Here is the search for a shear modulus of 55.45 GPa, within 3.00 GPa, among 10 crystals that contain niobium. Each candidate was calculated in turn with PET-OMat-S in UPET 0.3.1. From calculations done before, the formation energy of each candidate is as follows:

```
candidate,structure,formation energy (eV/atom)
TiNb3CN3,P4/mmm,-1.00
TiNbAl2Cu4,Pmm2,-0.14
TaNbW2CN3,P4mm,-0.45
Nb2SnC,P6_3/mmc,-0.46
TaNbWMo3,Cmm2,-0.06
NbRu2,cubic Laves,-0.01
Ti2NbAl3Co2,Pmm2,-0.36
TiNb2N3,I4/mmm,-1.21
TiTaNbN3,P-62c,-1.29
NbMoSiC,P3m1,-0.22
```

Earlier results for crystals that contain niobium show that those with a higher formation energy mostly have a lower shear modulus, so I used that to guide the choice.

The first candidate was TiNb2N3, and its shear modulus came out as 109.71 GPa. To bring the value down, I chose Ti2NbAl3Co2, with a higher formation energy of −0.36 eV/atom, and it gave 56.97 GPa. That matches the target of 55.45 GPa, so the search among the crystals ended here after two runs.